At which share of B replaced by Al does the volume per atom of InBAs2 (R3m) come to 20.645 Å³, within 0.300 Å³? This was answered with LDA calculations in GPAW. Runs were possible only at 0, 33.3, 66.7 and 100 %.

The search started at 100 %, which gave 24.694 Å³. An initial value above the target, obtained at the limit of the range, left settings on only one side to try. Next was 66.7 %: 22.881 Å³. The last two results, joined by a straight line, pointed to about 26 %. The nearest setting was 33.3 %, which gave 21.260 Å³. The direction was right, the step too small. The next run, at 0 %, gave 19.813 Å³. Between 0 % and 33.3 %, adjacent among the available settings, the result passed through 20.645 Å³. Neither run was within the tolerance, however. The best was 33.3 % (21.260 Å³). Linear interpolation placed the target at roughly 19 %.